For Al2Cu (antifluorite), the pressure is sought at which the maximum zone-centre phonon frequency without LO shift equals 309.6 cm⁻¹ to within 4.0 cm⁻¹. The runs are done with PBEsol in Quantum ESPRESSO. The available settings are limited to 0, 5, 10 and 20 GPa.

At 20 GPa, the first result is 368.2 cm⁻¹. The starting setting lay at the limit of the range, and its value exceeded the target. All remaining candidates lay on one side of it. 10 GPa was tried next and gave 332.9 cm⁻¹.

A linear estimate points to roughly 3.4 GPa, so the next run is at the nearest setting, 5 GPa. It gives 312.4 cm⁻¹. The value is close enough to the target, so no further run is needed. The search took three runs.